In-plane stress of ZrHfO4 (I4_1/a) as a function of biaxial strain in the (001) plane

At what biaxial strain in the (001) plane does the in-plane stress of ZrHfO4 (I4_1/a) come to −2.63 GPa, to within 0.60 GPa? I looked for it with PBEsol, run in VASP 6.6.1. The runs are limited to -1, -0.5, +0.5 and +1 %.

At −1 %, the first result is −6.11 GPa.

Right now the value is too low. Since more stretching needs more tensile stress, I moved to +0.5 %. The value there is 2.91 GPa.

From the last two runs, a linear estimate gives about −0.42 %. The closest available choice is −0.5 %. The result there is −3.01 GPa.

This is close enough to −2.63 GPa. The search ends after three runs.